# Locating a target elastic constant C44 among crystals that contain tellurium

To identify which of 15 crystals that contain tellurium reaches an elastic constant C44 of 21.91 GPa, within 0.70 GPa, the candidates are calculated in turn with Stillinger-Weber in LAMMPS. The mean nearest-neighbour distance of each candidate is known from earlier calculations and is listed below.

\begin{tabular}{lrr}
\hline
candidate & structure & mean nearest-neighbour distance (Å) \\
\hline
Cd4TeSe2S & P-42m & 2.605 \\
ZnCd4Te4Se & R3m & 2.696 \\
Cd2TeS & R3m & 2.613 \\
ZnCdTe2 & R3m & 2.680 \\
Zn6TeSe5 & P3m1 & 2.469 \\
Zn2HgTe2S & P3m1 & 2.561 \\
Zn5CdTe3S3 & P3m1 & 2.464 \\
Hg3TeS2 & P3m1 & 2.575 \\
Zn5Te3Se2 & I-4m2 & 2.544 \\
Cd6TeS5 & P31m & 2.548 \\
Zn3Te2Se & P6\_3mc & 2.547 \\
Zn2Cd4TeS5 & P3m1 & 2.463 \\
ZnCd3Te4 & P3m1 & 2.736 \\
Zn2Hg2TeSe2S & P3m1 & 2.510 \\
CdHg2Te2S & P3m1 & 2.660 \\
\hline
\end{tabular}

The choice is guided by earlier results for crystals that contain tellurium, in which those with a larger mean nearest-neighbour distance mostly have a lower elastic constant C44.

The first candidate is Zn5CdTe3S3, for which an elastic constant C44 of 25.51 GPa is obtained. Since the target has been exceeded, Zn2Hg2TeSe2S is chosen for its larger mean nearest-neighbour distance of 2.510 Å, and it gives 22.24 GPa. This crystal matches the target of 21.91 GPa, and the search is stopped.